Using MACE with MACE-MPA-0+D3(BJ), we search for the biaxial strain in the (0001) plane that brings the mean nearest-neighbour distance of Ga3InTe4 (P3m1) to 2.6232 Å within 0.0010 Å. The accessible settings are restricted to 0, +1, +2 and +3 %.

We begin at 0 % and obtain 2.6124 Å. The current value is too low, and stretching a crystal usually moves its atoms apart. The search therefore moves to +1 %, with 2.6194 Å.

From a straight line through the last two points, the target lies near +1.5 %. The run at +2 %, closest to it, yields 2.6269 Å. Between the adjacent settings +1 % and +2 %, the result crosses the target of 2.6232 Å without either falling within tolerance. +2 % is closest, with 2.6269 Å. Linear interpolation gives about +1.5 %.

The following table collects all runs above, in order of execution.

```
strain (%)  mean nearest-neighbour distance (Å)
0                                        2.6124
1                                        2.6194
2                                        2.6269
```